### Transverse strain of SiGeO4 (Cmmm) as a function of strain along [001] under uniaxial stress

This section determines, by PBE+D3(BJ) calculations in Quantum ESPRESSO 7.5, the strain along [001] under uniaxial stress for which the transverse strain of SiGeO4 (Cmmm) is −0.64 %, within 0.07 %. The admissible settings for a run are limited to -2, -1, +1 and +2 %.

A first calculation at −2 % gives a value of 0.67 %. At this stage the result was too high. It is known that a crystal that is stretched in one direction usually shrinks across it. Accordingly, the search moved to +1 %, where the calculated value was −0.32 %. The straight line through the two most recent points crosses the target at about +2.0 %. A run at +2 %, the nearest available setting, gives −0.63 %. As this is within the tolerance of the target value, no further runs were made. The search required three runs.

The runs described above are listed in the following table in the order in which they were carried out.

```
strain (%)  transverse strain (%)
−2                           0.67
1                           −0.32
2                           −0.63
```